We have 10 bismuth-doped crystals and want one with a substitution energy of 2.12 eV, give or take 0.20 eV. The substitution energy is calculated with PBEsol, using VASP, for one crystal at a time. Before starting, it helps to look at what is already known. The distance to the site's neighbours of each candidate has been calculated before and is given below.

```
candidate    crystal structure                                                              defect  mean distance to neighbours (Å)
GeSb2Te2Se2               R-3m                                          Bi-doped, cell of 28 atoms                            3.027
Al4SbAs3                  Pmm2                                          Bi-doped, cell of 32 atoms                            2.676
Mg2SiGeO6                   R3                                          Bi-doped, cell of 40 atoms                            2.324
TaW2N3                     R32  Bi-doped, +2% biaxial strain in the (0001) plane, cell of 24 atoms                            2.422
CdSnSb2                    R3m                                          Bi-doped, cell of 28 atoms                            3.035
PtTeSe                      Cm                                          Bi-doped, cell of 27 atoms                            2.752
TiSi                      Cmmm                                          Bi-doped, cell of 32 atoms                            2.892
ZnSiAs2                  I-42d                                          Bi-doped, cell of 32 atoms                            2.740
PdIrGe                  P4/nmm                                          Bi-doped, cell of 24 atoms                            2.671
YAl2Ru3                 P6/mmm                                          Bi-doped, cell of 36 atoms                            2.625
```

We can use what is known about bismuth-doped crystals. In earlier results, those with a larger distance to the site's neighbours mostly had a lower substitution energy, and we choose the next candidate accordingly. For Bi-doped GeSb2Te2Se2, our first candidate, the calculation gives 0.71 eV. Since we are below the target, we move to a smaller distance to the site's neighbours. The candidate is Bi-doped PtTeSe (2.752 Å), and it gives 0.15 eV. This is a reminder that distance to the site's neighbours is only a guide. The result for Bi-doped PtTeSe went the wrong way, and the search goes on. To bring the result up, we pick a crystal with a smaller distance to the site's neighbours, namely Bi-doped YAl2Ru3 at 2.625 Å. The calculation gives 1.96 eV. This result agrees with 2.12 eV within the tolerance, and the search ends with this crystal after three runs.